### Looking through crystals of two elements for a given minimum direct gap

Among 9 crystals of two elements, I searched for one with a minimum direct gap of 3.687 eV, within 0.080 eV. The calculations used HSE06+D3(BJ) in the unnamed plane-wave code, one candidate per run.

Below is the mean atomic mass of each candidate, known before the search.

| candidate | mean atomic mass (u) |
|---|---|
| HC2 (P2_1/c) | 8.3 |
| V2O5 (P2_1/m) | 26.0 |
| HgSe (P3_221) | 139.8 |
| H5C7 (P2_1) | 7.4 |
| GaSe (C2/m) | 74.3 |
| In2Se3 (Cmc2_1) | 93.3 |
| SiS2 (CdI2 type) | 30.7 |
| ZrS3 (P2_1/m) | 46.9 |
| PdSe2 (Fd-3m) | 88.1 |

The choice was guided by earlier results for crystals of two elements. In those, a higher mean atomic mass mostly came with a smaller minimum direct gap.

I started with V2O5, which gives 3.344 eV. The value is too low. Next came HC2, with a lower mean atomic mass of 8.3 u. That gives 3.195 eV. With HC2, the rule of thumb failed. Other factors besides mean atomic mass matter here. With the result below the target, the search moves to a lower mean atomic mass and takes H5C7 (7.4 u), which gives 3.665 eV. This is the one. The search among the crystals stops here.